In this example we search 10 crystals of space group Cm for a Debye temperature of 254.51 K, allowing 10.00 K, and we calculate the Debye temperature of one candidate at a time with PET-MAD-S 1.6 in UPET. The mean atomic mass of each candidate is known beforehand and is listed below.

| candidate | mean atomic mass (u) |
|---|---|
| ZnHg2Te2S | 125.6 |
| YGaN2 | 46.7 |
| TaSi4Ge4C | 59.6 |
| Si2Ge3Sn3 | 78.8 |
| HfNbN2 | 74.9 |
| Al5In2SbAsP5 | 51.2 |
| InCd2SbS4Br2 | 74.9 |
| GaBP2 | 35.6 |
| Al8GaInSb10 | 80.9 |
| Ge3C | 57.5 |

Our choice is guided by earlier results for crystals of space group Cm, in which a higher mean atomic mass mostly went along with a lower Debye temperature.

Our first choice is Si2Ge3Sn3, for which we obtain 270.90 K.

Since the result is too high, Al8GaInSb10 comes next. Its mean atomic mass of 80.9 u is higher. The calculation gives 256.31 K.

This crystal thus meets the target of 254.51 K within the tolerance, and the search is complete after two runs.